At which shear strain between [0001] and [1-100] does the mean nearest-neighbour distance of Zr2FePt3 (R-3m) reach 2.7125 Å, within 0.0010 Å? Calculations with MACE-MPA-0 in MACE answer this. No settings other than 0, +1.8, +3.6 and +5.4 % are available for runs.

The search starts at 0 %, with a result of 2.7194 Å.

Because the first run, at the end of the range, already came out too high, the search moves to the remaining side and continues with +1.8 %: 2.7121 Å.

The result is within the tolerance, and the search stops.